Setting the volume per atom of CuScO2 (R-3m) by varying the share of Cu replaced by Ag

Calculations with PBEsol in VASP are used to find a share of Cu replaced by Ag for CuScO2 (R-3m). At that setting, the volume per atom should equal 12.84 Å³ within 0.05 Å³. Calculations are available only at the following settings: 0, 25, 50, 75 and 100 %.

The first run, at 0 %, gives 12.61 Å³.
The value from the first run is too low. That run used the outermost setting, so nothing lies further in that direction. We therefore turn to 25 %, and obtain 12.86 Å³.
This is within the tolerance. No further run is needed.
An interpolation between the runs places the exact value of 12.84 Å³ at about 23.0 %.